The target is a mean nearest-neighbour distance of 1.674 Å for ZrSi2O6 (C222), within 0.001 Å. I varied the biaxial strain in the (001) plane and calculated each setting with SevenNet-0+D3(BJ) in SevenNet 0.13.0. At the moment the only settings I can compute are 0, +1.2, +2.4 and +3.6 %.

I started at 0 %. That gives 1.664 Å. The current value is too low. The relevant fact here is that stretching a crystal usually moves its atoms apart. Following it, the next setting is +2.4 %. That run gives 1.671 Å.

The linear estimate from the last two runs is about +3.4 %. I used +3.6 %, the closest setting, and got 1.674 Å. That result meets the target within the tolerance. No further runs are needed.